The aim is to find, among 12 crystals of space group Cm, a crystal with a Debye temperature of 377 K, allowing 10 K. Calculations with MACE-MPA-0 in MACE 0.3.16 are done for one candidate after another.

As a starting point, the following table gives the mean nearest-neighbour distance of each candidate, taken from earlier calculations.

```
candidate     mean nearest-neighbour distance (Å)
AlIn3SbAsP2                                2.5288
ZnCdSn2O6                                  2.0494
ZrHfTi4N6                                  2.1180
Co5NiPd                                    2.4766
Lu2NbAlO7                                  1.8953
Mg3ZnCd2O6                                 2.0265
GaB5Sb2As4                                 2.1438
Al3In2CuO8                                 1.9033
AlGaInSb3                                  2.7125
MnCo2Ni4PtB8                               1.9467
In2Ni3Au2                                  2.5453
Mg5CdSe4S2                                 2.5249
```

Within crystals of space group Cm, earlier results link a larger mean nearest-neighbour distance to a lower Debye temperature in most cases, which offers a guide for the search.

Starting with AlGaInSb3, we obtain a Debye temperature of 221 K. This is too low, so a crystal with a smaller mean nearest-neighbour distance is chosen next: Mg5CdSe4S2, with a mean nearest-neighbour distance of 2.5249 Å. It gives 256 K. That falls short of the target, which points to a smaller mean nearest-neighbour distance. The next candidate is GaB5Sb2As4 (2.1438 Å), and it yields 379 K. That crystal meets the target within the tolerance, so the search concludes here, having taken three runs.